The task is to find the thickness of a film with (001) faces for which the ionisation energy of Sr2NF (Fd-3m) equals 2.498 eV, allowing 0.002 eV. Runs are done with r2SCAN in the unnamed code. We are restricted to 5.3, 7.9, 10.6 and 13.2 Å. Any other setting cannot be run.

Began at 7.9 Å and got 2.492 eV. That is below the target. With only one point the direction is unclear, so a second run at 10.6 Å, giving 2.498 eV. That meets the target of 2.498 eV within tolerance. No further runs needed.